## Crystals that contain copper: locating a crystal with a prescribed density of states near the Fermi level

Among 13 crystals that contain copper, the aim was to find one with a density of states near the Fermi level of 0.35 states/eV per atom within 0.02 states/eV per atom. The density of states near the Fermi level was calculated for one candidate at a time with WC in Elk. All crystal structures had been relaxed with PBEsol before these calculations. For all candidates, the mean atomic mass had been determined previously. The values are listed below.

```
candidate     structure  mean atomic mass (u)
AlNiCuIr           P4mm                 85.36
TiTaCu2            Pmmm                 88.98
AlCuAg     half-Heusler                 66.13
GaCuSn             I4mm                 83.99
Ta6CuAu            Pm-3                168.28
CuO            P4_2/mmc                 39.77
NiCu3        Cu3Au type                 62.33
CuO           rock salt                 39.77
SrCu5            P6/mmm                 67.56
Al3Cu        Cu3Au type                 36.12
InCu               R-3m                 89.18
Ta2CuRu          I4/mmm                131.63
CoCuSi4            R-3m                 39.14
```

Among crystals that contain copper, earlier results showed that the density of states near the Fermi level was mostly higher where the mean atomic mass was higher, and candidates were chosen accordingly. The initial candidate, AlNiCuIr, gave a density of states near the Fermi level of 0.66 states/eV per atom. The value was above the target. A crystal with a lower mean atomic mass, CuO (P4_2/mmc) at 39.77 u, was calculated next and yielded 0.56 states/eV per atom. Since the value exceeded the target, the next candidate had a lower mean atomic mass. This was Al3Cu (36.12 u), which gave 0.36 states/eV per atom. This crystal met the requirement, and the search ended after three runs.